Search among 12 crystals of space group P4_2/mnm for a formation energy of -1.3356 eV/atom, tolerance 0.1000 eV/atom. Each candidate run separately with r2SCAN in VASP 6.6.1. Known from earlier runs: the mean nearest-neighbour distance of each candidate. See the table.

| candidate | mean nearest-neighbour distance (Å) |
|---|---|
| In3Ru | 2.67 |
| BeO | 1.61 |
| In3Os | 2.68 |
| GaSb | 2.64 |
| Ta2PdO6 | 2.00 |
| Al3Ru | 2.44 |
| GaN | 1.92 |
| K2Zn6O7 | 2.04 |
| Ga3Ru | 2.45 |
| Tl3Ru | 2.74 |
| SbO2 | 2.13 |
| Nb2MoO6 | 2.02 |

Among crystals of space group P4_2/mnm, earlier results link a larger mean nearest-neighbour distance to a higher formation energy in most cases. The choice follows this.

First candidate: In3Os. Formation energy: -0.0792 eV/atom. Over target, so smaller mean nearest-neighbour distance next. Candidate Al3Ru, mean nearest-neighbour distance 2.44 Å. Result: -0.5258 eV/atom. Linear estimate for mean nearest-neighbour distance: 2.00 Å. Ta2PdO6 is closest among those left, with 2.00 Å. Value -2.4121 eV/atom. Linear estimate: mean nearest-neighbour distance near 2.25 Å. Nearest remaining candidate is SbO2, at 2.13 Å. Got -1.3005 eV/atom. This is the one. We stop here.